Target: a volume per atom of 18.526 Å³ for MoSeS (P3m1), within 0.020 Å³. Calculations with PET-OMat-S+D3(BJ) in UPET search over biaxial strain in the (0001) plane. Runs can be made at -0.5, 0, +0.5 and +1 % and at no other settings.

At +1 %, the result is 18.804 Å³. Because stretching a crystal usually gives it more volume, a value that is too high points to 0 %. That setting gives 18.523 Å³. The result lies within tolerance, and the search is complete after two runs.